Finding the share of Se replaced by Te that gives Ta2W2Se5S3 (P3m1) a wanted lattice parameter c

For Ta2W2Se5S3 (P3m1), we look for the share of Se replaced by Te that brings the lattice parameter c to 26.98 Å, within 0.08 Å. Each setting is calculated with rVV10, using the unnamed plane-wave code. The calculations are limited to 0, 20, 60, 80 and 100 %, and no other settings are possible.

We start at 20 % and obtain 26.01 Å.

The value is below the target. With a single point the direction is not yet known, so we try 0 % next and get 25.68 Å.

A linear estimate through the two latest runs points to about 79 %. Taking the nearest setting, 80 %, we obtain 27.00 Å.

This is within the tolerance, so the search stops here.

The runs made so far are gathered in the following table, in order.

```
share replaced (%)  c (Å)
20                  26.01
0                   25.68
80                  27.00
```